Calculations with PET-OMat-S in UPET were run to find the biaxial strain in the (001) plane that brought the strain normal to the plane of Fe4Ni (Fmmm) to 1.3 % within 0.1 %. No runs could be made outside the settings -2, -1, +1 and +2 %.

The first run, at +2 %, gave -1.5 %. Because a crystal that is stretched in a plane usually gets thinner across it, and because the value so far was too low, the search continued with +1 %. This run gave -0.7 %. The step had not gone far enough. Going on to -1 % gave 0.7 %. The last two runs, joined by a straight line, indicated about -1.9 %. At -2 %, the closest available, the result was 1.3 %. The result met the target of 1.3 % within the tolerance, so no further runs were made.